This search looks for the biaxial strain in the (100) plane giving MgSiAs2 (I-42d) a density of 3.67 g/cm³, with a tolerance of 0.01 g/cm³. Each run is an SCAN calculation in VASP. The set-up allows -4.5, -3, -1.5 and 0 % only, so any answer has to come from one of these.

The first run, at 0 %, gives 3.61 g/cm³. Because stretching a crystal usually lowers its density, and the current value is too low, −3 % is the setting to try next. It gives 3.73 g/cm³. A straight line through the last two runs reaches the target at about −1.5 %. The nearest setting available is −1.5 %, which gives 3.67 g/cm³. Inside the tolerance, so no further runs are needed. Three runs in all.

Full list of runs, earliest at the top:

| strain (%) | density (g/cm³) |
|---|---|
| 0 | 3.61 |
| −3 | 3.73 |
| −1.5 | 3.67 |